The formation energy of 12 crystals that contain tin is calculated one candidate after another with r2SCAN+rVV10 in VASP, until one is within 0.040 eV/atom of -0.206 eV/atom. The table lists the mean atomic mass of the candidates, which is already available.

```
candidate,structure,mean atomic mass (u)
SnS,NiAs type,75
GeSnSe4,P-3m1,85
SnSe,wurtzite,99
GeSnSe2,P2_1/c,87
NbSnPbC,R3m,108
TiSnSeS3,Pm,57
SnSeS,Pm,77
SnBiSbTe4,R-3m,137
ReSnS4,P2/m,72
SnSe2,P6_3/mmc,92
Si2GeSn2,Imm2,73
Sn3PbO4,Cm,78
```

Among crystals that contain tin, a higher mean atomic mass has mostly gone together with a higher formation energy in earlier results, and the choice was made accordingly.

1. The search begins with NbSnPbC, which gives 0.285 eV/atom.
2. Since the value is too high, the next candidate should have a lower mean atomic mass. GeSnSe4 (85 u) is chosen and gives -0.284 eV/atom.
3. A straight line through the last two results puts the target at a mean atomic mass of about 88 u. Of the candidates left, GeSnSe2 comes nearest, with 87 u, and it gives -0.340 eV/atom.
4. This result for GeSnSe2 does not follow the rule of thumb, as it is further from the target. Other factors besides mean atomic mass must matter. Since the value is too low, the next candidate should have a higher mean atomic mass. SnSe2 (92 u) is chosen and gives -0.173 eV/atom.

This crystal is therefore the one that was looked for.